Finding a crystal with a given Young's modulus among crystals that contain sulfur

Which of 10 crystals that contain sulfur has a Young's modulus of 110 GPa, within 3 GPa? We calculate the Young's modulus one candidate at a time with MACE-MPA-0 in MACE 0.3.16. The table below lists the formation energy for each candidate, as known from earlier calculations.

```
candidate   structure  formation energy (eV/atom)
Hg3SeS2            Cm                      −0.157
Li2Ga2TeS3         C2                      −0.908
NdTiSO2        P4/mmm                      −2.554
GdSeS          P4/nmm                      −1.706
CeS         rock salt                      −2.039
LiBS2           I-42d                      −0.818
GeSnS2         P4/mmm                      −0.272
CdHgTeS         P-4m2                      −0.331
MnAgAsS3           Cc                      −0.268
NaBiS2           Cccm                      −0.748
```

Among crystals that contain sulfur, a higher formation energy has mostly gone with a lower Young's modulus in earlier results, and the search uses this as a guide.

Starting from LiBS2, the calculated Young's modulus is 101 GPa.

Since the result falls short, the next pick has a lower formation energy: Li2Ga2TeS3 at −0.908 eV/atom, yielding 48 GPa.

The rule of thumb fails for Li2Ga2TeS3, whose result moved away from the target. Formation energy is not everything, so we keep going. With the result too low, we turn to NdTiSO2, which has a lower formation energy (−2.554 eV/atom). Result: 125 GPa.

A linear estimate based on the last two results gives a formation energy of about −2.233 eV/atom. Of the remaining crystals, CeS is closest at −2.039 eV/atom, and its result is 110 GPa.

With this result, the crystal that was looked for is found after four runs.